The target is a volume per atom of 10.12 Å³ for SiC (R3m), with an accepted deviation of 0.03 Å³. The required biaxial strain in the (0001) plane is found from a series of PBEsol calculations in Quantum ESPRESSO. Calculations can be performed only at -1.2, 0, +1.2 and +2.4 %.

The search is started at 0 %, where 10.33 Å³ is found. Because stretching a crystal usually gives it more volume and the current value is too high, −1.2 % is chosen for the next run. It yields 10.11 Å³.

The search therefore ends, the target of 10.12 Å³ having been reached within the tolerance after two runs. Interpolating between the calculated points, the setting for exactly 10.12 Å³ is estimated to be about −1.15 %.